The target is a volume per atom of 19.128 Å³ for WSe2 (P6_3/mmc), with a tolerance of 0.050 Å³. The biaxial strain in the (0001) plane is varied between runs, each calculated with GFN1-xTB in tblite. At settings other than -1.6, -0.8, 0, +0.8 and +1.6 %, no runs could be done.

At 0 %, the first calculation yields 18.851 Å³. It is known that stretching a crystal usually gives it more volume. With the current value too low, the search therefore moves to +1.6 %, where the result is 19.368 Å³. By a linear estimate based on the last two runs, the target lies at about +0.86 %. The next run is therefore at +0.8 %, with the result 19.108 Å³. With this value the tolerance is met, and the search is complete.